At which shear strain between [100] and [001] does the band gap of Al4SeC2S (I-4) come to 1.311 eV, within 0.009 eV? Runs with PBEsol in Quantum ESPRESSO 7.5 were made to find out. No runs were possible between or beyond the listed settings, which were 0, +1.8, +3.6 and +5.4 %.

The first run, at 0 %, gave 1.347 eV. With the first run already at the end of the available settings and its result too high, only one side was left to search. The run at +3.6 % followed and gave 1.242 eV. A linear estimate from the last two runs put the target at about +1.2 %. The run was made at +1.8 %, the nearest available, and gave 1.312 eV. This was within the tolerance, and the search ended after three runs.